How the biaxial strain in the (100) plane sets the density of ZrGePb2N4 (Cm)

Using LDA in CP2K 2026.2, we will search for the biaxial strain in the (100) plane at which the density of ZrGePb2N4 (Cm) comes to 8.51 g/cm³, allowing a deviation of 0.01 g/cm³. For this question, the allowed settings are -3, -2, -1 and 0 %. A run at any other setting is not possible.

As a first run, we take 0 %. This gives 8.42 g/cm³. So far the value is too low. Since stretching a crystal usually lowers its density, the next setting should lie on the side this points to, so we try -2 %. It gives 8.60 g/cm³.

From the last two runs, a linear estimate puts the target at roughly -1.0 %. We take -1 %, the nearest available setting, and obtain 8.51 g/cm³. Here the result matches the target of 8.51 g/cm³ within the tolerance, and the search ends.